Which of these 13 crystals that contain oxygen has a transverse speed of sound of 4.159 km/s, within 0.100 km/s? We calculate the transverse speed of sound with PBEsol in the unnamed plane-wave code, one candidate at a time. For every candidate we already know the mean atomic mass, as the following table shows.

```
candidate,structure,mean atomic mass (u)
Bi4IBr3O4,Pm,106
Ca2MgHg3O6,C2/m,67
NbO2,rutile,42
Lu2Sn2O7,C2/m,64
AlHO2,Pa-3,15
Y4Cu4Se3SO4,I4mm,59
Ti2AlCuO6,R3,28
BaCa3Sb2O,I4mm,74
TiWO4,Imm2,49
SrMnTeO6,P312,41
TiBiO3,cubic perovskite,61
WMoSn2O10,Pm,48
SrAlGaGe2O8,P3,35
```

Among crystals that contain oxygen, a higher mean atomic mass has mostly gone with a lower transverse speed of sound in earlier results. This tells us where to look first. Our first calculation is for TiWO4, with a result of 2.524 km/s. We fell short, so next comes AlHO2, whose mean atomic mass of 15 u is lower. Its result is 6.368 km/s. A straight line through the last two results puts the target at a mean atomic mass of about 35 u. Of the candidates left, SrAlGaGe2O8 comes nearest, with 35 u, and it gives 2.518 km/s. Drawing a straight line through the two latest results, we expect the target at a mean atomic mass of about 26 u. We take Ti2AlCuO6, at 28 u, and obtain 4.099 km/s. This crystal meets the target of 4.159 km/s within the tolerance, so it is the one we were looking for. The search took four runs.